For La2MnAlO6 (P4/mmm), the pressure giving a lattice parameter c of 7.58 Å, to within 0.01 Å, was sought through a series of calculations with PBEsol in VASP. At no setting other than 0, 2.5, 5 and 10 GPa was a run possible.

A first calculation at 2.5 GPa yielded 7.55 Å.

The value so far was too low. Since pressure usually shortens the lattice parameters, the next run used 0 GPa, which gave 7.58 Å.

The result lay within the tolerance around the target of 7.58 Å, so no further run was made.